Which of 11 crystals of four elements has an effective electron mass of 0.416 mₑ, within 0.010 mₑ? To answer this, the effective electron mass is calculated for one candidate at a time with PBE in VASP 6.6.1.

Each candidate's minimum direct gap, from earlier calculations, appears in the table below.

| candidate | structure | minimum direct gap (eV) |
|---|---|---|
| Zn8Te3Se4S | P3m1 | 0.32 |
| ZnHgSiSe4 | I-4 | 1.28 |
| CsRbICl | R3m | 3.80 |
| CsRb3ICl3 | Pm-3m | 4.38 |
| BeCd3Se2S2 | P3m1 | 1.00 |
| Lu2AlGa2N5 | I4mm | 0.64 |
| LuScB2O6 | R-3 | 4.38 |
| Al6BAs6P | Imm2 | 0.97 |
| Al2GaSb2As | Imm2 | 0.42 |
| BaSrIn2O5 | Cc | 1.01 |
| BeCd2Se2S | Imm2 | 1.07 |

Guided by earlier results for crystals of four elements, in which a larger minimum direct gap mostly came with a larger effective electron mass, the search picks its candidates accordingly. For the first candidate, ZnHgSiSe4, the effective electron mass comes out as 0.150 mₑ. A larger minimum direct gap is needed after this low result, and CsRbICl, at 3.80 eV, is calculated next, giving 0.388 mₑ. This is too low, so a crystal with a larger minimum direct gap comes next: CsRb3ICl3, whose minimum direct gap is 4.38 eV. It gives 0.413 mₑ. With a result of 0.413 mₑ, CsRb3ICl3 meets the target of 0.416 mₑ, and the search ends after three runs.